Which of 11 crystals that contain gallium has a minimum direct gap of 4.31 eV, within 0.08 eV? To answer this, candidates are calculated one after another using revPBE+D3(BJ) in GPAW 26.7.0. Structural relaxation was carried out separately, with PBEsol, before the present calculations were run.

The search is guided by the mean atomic mass, which is already known for all candidates:

```
candidate          mean atomic mass (u)
Ga2InAsP2 (P3m1)                  65.19
Ga2In2AsP3 (Pmm2)                 67.12
Al4GaP5 (Imm2)                    33.25
Ga3As2P (Imm2)                    65.00
GaSb (wurtzite)                   95.74
AlGaO3 (R-3)                      28.94
GaInCu2O4 (P-3m1)                 46.95
LuGa2InO6 (R3)                    52.52
AlGa5As2P4 (Cm)                   54.11
GaInTeS (Pmn2_1)                  86.05
Ga5InAs2P4 (Cm)                   61.43
```

For crystals that contain gallium, previous results indicate that the minimum direct gap is mostly smaller where the mean atomic mass is higher, and the search makes use of this.

Starting with Al4GaP5 gives a minimum direct gap of 1.69 eV.

The value falls short of the target, so the next candidate should have a lower mean atomic mass. AlGaO3, at 28.94 u, gives 4.30 eV.

This is the crystal that was sought, and the search ends here.